I am looking for the pressure at which the lattice parameter a of KNO3 (R3m) comes to 5.27 Å (within 0.02 Å), using PBEsol in CP2K 2026.2. For this question I am limited to the settings 0, 4, 8 and 16 GPa, and I cannot place runs between them.

At 0 GPa I get 5.44 Å. The value so far was too high. Since pressure usually shortens the lattice parameters, I moved to 8 GPa, on the side this points to, and obtained 5.27 Å. That is close enough to the target of 5.27 Å, and the search ends here.